In this exercise, the pressure is varied until the volume per atom of TiCu4S4 (I-42m) equals 16.679 Å³ within 0.100 Å³. The values are calculated with PBEsol using ABINIT 10.8.3. Only the settings 0, 5, 10 and 20 GPa may be used for runs. Intermediate values are not accessible.

We begin at 20 GPa, which yields 14.397 Å³.
As the value found so far is too low and pressure lowers the volume per atom, the search continues with 5 GPa. The result at this setting is 15.908 Å³.
A straight line through the last two runs reaches the target at about −2.7 GPa. The nearest available setting is 0 GPa, which gives 16.690 Å³.
This lies within the tolerance of the target, and the search ends here after three runs.